The share of Sn replaced by In that gives SnO (P4/nmm) a chosen lattice parameter c

The question here is at which share of Sn replaced by In the lattice parameter c of SnO (P4/nmm) reaches 4.72 Å, within 0.01 Å. It is answered with PBE+D3(BJ) calculations in VASP 6.6.1. Calculations for this entry are available only at 0, 6.25, 12.5 and 25 %.

A first calculation at 25 % returns 4.68 Å. The opening run sat at the end of the available range and fell short of the target. Only one direction is left to try, so 6.25 % follows, with a result of 4.74 Å. By a linear estimate from the last two runs, the target should lie near 12.5 %. Using the closest available setting, 12.5 %, gives 4.72 Å. The result lies within the allowed deviation from the target, so the search ends after three runs.